Locating a crystal of a given effective electron mass among crystals of three elements

The study searches 11 crystals of three elements for one with an effective electron mass of 0.10 mₑ, within 0.01 mₑ. We compute the effective electron mass for one candidate after another, using PBE+SOC in GPAW. Before these calculations, we relax the crystal structures with PBEsol.

The following table collects the minimum direct gap of the candidates, taken from earlier calculations.

| candidate | structure | minimum direct gap (eV) |
|---|---|---|
| Cu4BrCl3 | P3m1 | 0.63 |
| Zr2SN2 | P6_3/mmc | 1.63 |
| Al2AsP | R3m | 2.14 |
| Al3SbAs2 | P3m1 | 0.49 |
| Ga2AsP | R3m | 0.98 |
| GeSnO4 | F-43m | 2.08 |
| CsAuSe | Cmcm | 1.87 |
| AlGa2As3 | Cm | 0.73 |
| Hf2SN2 | P6_3/mmc | 1.88 |
| TiPtGe | half-Heusler | 1.60 |
| ZrSnC2 | P-4m2 | 0.67 |

Among crystals of three elements, a larger minimum direct gap mostly goes with a larger effective electron mass, according to earlier results. The search uses this to pick the next candidate.

Zr2SN2 comes first and gives 0.43 mₑ.

The result exceeds the target. We therefore pick Al3SbAs2, whose minimum direct gap is smaller at 0.49 eV, and obtain 0.10 mₑ.

With this result the search finds its crystal and stops after two runs.